### What share of Ti replaced by V gives TiB2 (P6/mmm) the maximum zone-centre vibration frequency we are after

At what share of Ti replaced by V does the maximum zone-centre vibration frequency of TiB2 (P6/mmm) reach 908.5 cm⁻¹, to within 2.0 cm⁻¹? Calculations with PBEsol in Quantum ESPRESSO 7.5 answer the question. The choice is limited, as the calculations can be carried out only at 0, 33.3, 66.7 and 100 %.

The first run, at 33.3 %, gives 932.5 cm⁻¹. The result lies above the target. To learn which way to move, we need a second point, so the next run is at 100 %. It comes out at 952.6 cm⁻¹. The last change made matters worse, so we switch to the other side and run at 0 %. The result is 909.8 cm⁻¹. With 909.8 cm⁻¹ at 0 %, the target is met, after three runs in all.

The table below lists every calculation described above, in the order in which it was carried out.

| share replaced (%) | max. vibration at Γ (cm⁻¹) |
|---|---|
| 33.3 | 932.5 |
| 100 | 952.6 |
| 0 | 909.8 |